## The biaxial strain in the (010) plane at which ZnBeTeSe (Pmm2) reaches a target maximum zone-centre phonon frequency without LO shift

At which biaxial strain in the (010) plane does the maximum zone-centre phonon frequency without LO shift of ZnBeTeSe (Pmm2) reach 503.2 cm⁻¹, within 0.8 cm⁻¹? PBEsol calculations in the unnamed plane-wave code answer this. Only -3, -2, -1 and 0 % are available as settings for the runs.

The search begins at 0 %, which gives 487.8 cm⁻¹.

The run at the extreme setting returns a value below the target. This leaves settings on one side only, and the next candidate there is -2 %. It yields 498.4 cm⁻¹.

The last two runs, joined by a straight line, reach the target near -2.9 %. The run at -3 %, the nearest setting, returns 503.4 cm⁻¹.

With this run the target 503.2 cm⁻¹ is met within the tolerance. The search is complete after three runs.